I looked for the pressure at which the lattice parameter c of CuBiI2Br2 (P2/m) comes to 7.1100 Å, within 0.0300 Å, using PBE+D3(BJ) in GPAW. The setup allows runs at 0, 1.5, 3, 4.5 and 6 GPa and at no other settings.

Run one, at 0 GPa: 7.2627 Å. The value so far is too high. Since pressure usually shortens the lattice parameters, the next run was 1.5 GPa, which gave 7.0983 Å. That is within the tolerance of the target, so the search ends here. By interpolation, the exact target of 7.1100 Å lies at about 1.39 GPa.